Search among 9 crystals of space group Fm-3m that contain oxygen for a lattice parameter a of 7.79 Å, tolerance 0.01 Å. Each candidate run separately with MACE-MPA-0 in MACE.

Mean atomic mass for all candidates, known beforehand:

```
candidate	mean atomic mass (u)
SrMgTi2O6	30.4
Sr2ZnWO6	52.0
La2ZrZnO6	53.0
SrCaSn2O6	46.1
NaSr2BrO6	37.4
CsLaTa2O6	73.0
La2TiNiO6	48.0
Ce2ZrCoO6	52.6
NaLaTi2O6	35.4
```

For crystals of space group Fm-3m that contain oxygen, a higher mean atomic mass mostly goes with a larger lattice parameter a. That is from earlier results. We use it to pick the next candidate.

NaLaTi2O6 first. Result: 7.81 Å. The value is too high. With a lower mean atomic mass of 30.4 u, SrMgTi2O6 is next and gives 7.79 Å. The crystal we looked for is found. The search ends.